# Searching over the pressure for a wanted effective hole mass of Cs4Au6S5 (P31m)

We vary the pressure for Cs4Au6S5 (P31m). The goal is an effective hole mass of 2.48 mₑ, within 0.03 mₑ. The calculations use PBEsol in SIESTA 5.4.2. Before these calculations, all structures were relaxed with r2SCAN. The calculations can be done only at 0, 0.5, 1 and 2 GPa.

A first run at 0 GPa gives 2.83 mₑ. The first run used the setting at one end of the range, and its result was too high. Only settings on one side of it are left. The next run uses 1 GPa. It gives 2.50 mₑ. This result matches 2.48 mₑ within the tolerance. So the search is complete.